The goal is to find which of 10 crystals of space group I-4 has a band gap of 1.523 eV, within 0.200 eV. The band gap is calculated with LDA in Quantum ESPRESSO, one candidate at a time. Before these calculations, all structures were relaxed with r2SCAN. For all candidates, the mean atomic mass is already available. The following table lists it.

\begin{tabular}{lr}
\hline
candidate & mean atomic mass (u) \\
\hline
Hf2SiGeO8 & 49 \\
LiGeBO4 & 22 \\
MgAg2GeSe4 & 79 \\
AlGaCu2S4 & 44 \\
LiLaZrHfO6 & 51 \\
SiGeSn2O8 & 39 \\
ZnCuAgSnS4 & 60 \\
AlGaAu2S4 & 77 \\
Si9C & 26 \\
AlGaAg2S4 & 55 \\
\hline
\end{tabular}

We use a trend to guide the search. For crystals of space group I-4, earlier results link a higher mean atomic mass to a smaller band gap in most cases.

1. First, AlGaAu2S4 is calculated. The result is 0.258 eV.
2. This result is too low. So the next candidate should have a lower mean atomic mass. I chose ZnCuAgSnS4, with a mean atomic mass of 60 u. It gives 0.000 eV.
3. For ZnCuAgSnS4, the value went further from the target. This does not fit the rule of thumb. The mean atomic mass alone does not decide the result. I continued the search. Since the value is too low, the search moves to a lower mean atomic mass. The next candidate is AlGaCu2S4, with 44 u. It gives 1.151 eV.
4. A linear estimate from the last two results gives a mean atomic mass of about 39 u. The closest remaining candidate is SiGeSn2O8, at 39 u. Its result is 1.638 eV.

The target of 1.523 eV is met within the tolerance. The search over crystals took four runs.